We look for a crystal with an effective hole mass of 1.02 mₑ, allowing 0.07 mₑ, among 10 crystals that contain zirconium. One candidate at a time is calculated with vdW-DF-cx in SIESTA. The crystal structures were relaxed beforehand with PBE, a different method from the one used for the values here. The table below lists the minimum direct gap of each candidate, taken from earlier calculations.

| candidate | minimum direct gap (eV) |
|---|---|
| Lu2ZrS2N2 (P-6m2) | 1.06 |
| ZrHf3S8 (P-4m2) | 0.64 |
| ZrTi3O8 (P2/m) | 1.94 |
| CaSc2ZrO6 (R32) | 3.14 |
| Y2ZrS2N2 (P-6m2) | 0.83 |
| Sr2CaZr2O7 (I4mm) | 3.33 |
| ZrHfSnO6 (P3m1) | 2.88 |
| Zr3Si3N8 (R-3m) | 1.47 |
| ZrHf3O8 (P2/m) | 3.58 |
| ZrHfGeO6 (P3m1) | 2.15 |

Within crystals that contain zirconium, the effective hole mass has mostly been larger where the minimum direct gap is larger, according to earlier results. This rule, limited to crystals that contain zirconium, steers the choice of candidates.

The first candidate is ZrHf3S8, with an effective hole mass of 0.37 mₑ. The value is too low. A larger minimum direct gap should help, so Zr3Si3N8 (1.47 eV) is next. Its result is 0.62 mₑ. A straight line through the last two results puts the target at a minimum direct gap of about 2.80 eV. Of the candidates left, ZrHfSnO6 comes nearest (2.88 eV), and it gives 0.97 mₑ. This crystal is the one that was looked for, so the search ends here.